Target: a density of 4.560 g/cm³ ± 0.005 g/cm³ for InCuC2O6 (R-3). Setting varied: biaxial strain in the (0001) plane. Method: SevenNet-l3i5 in SevenNet. Runs are available only at 0, +0.75, +1.5 and +2.25 %.

We begin at 0 % and obtain 4.623 g/cm³.

The result so far is too high. Since stretching a crystal usually lowers its density, the next run uses +1.5 %, which gives 4.563 g/cm³. The value falls inside the tolerance, and the search ends here.